At what strain along the line at right angles to a shortest lattice vector under uniaxial stress does the electron affinity of InSe (single layer) reach 4.41 eV within 0.01 eV? Runs with PBEsol in GPAW settle this. Calculations are available only at -1.6, -0.8, 0, +0.8 and +1.6 %, so the answer must be chosen from these settings.

In the first run, at 0 %, the value obtained is 4.34 eV. With the value below the target and no slope available from one run, a second run is made at -0.8 %, giving 4.31 eV. The last two points, joined by a straight line, meet the target at roughly +1.87 %. The closest available setting is +1.6 %, with a result of 4.41 eV. The result is within the tolerance, which ends the search after three runs.